We want to find the biaxial strain in the (0001) plane at which the volume per atom of Li4NCl (R-3m) comes to 12.222 Å³, to within 0.040 Å³, and use PET-OMAD-S calculations in UPET for this purpose. The calculations can only be run at the following settings: -3, -2, -1 and 0 %.

A first calculation at 0 % yields 12.344 Å³.

Our current result is too high. We know from physics that stretching a crystal usually gives it more volume. This points to -1 % as the next setting, and the calculation gives 12.156 Å³. No setting meets the tolerance. The target of 12.222 Å³ falls between the results for the neighbouring settings -1 % and 0 %, and there is no setting between these two to try. Of the two, -1 % comes closer, giving 12.156 Å³. Interpolating linearly, we would expect the target near -0.6 %.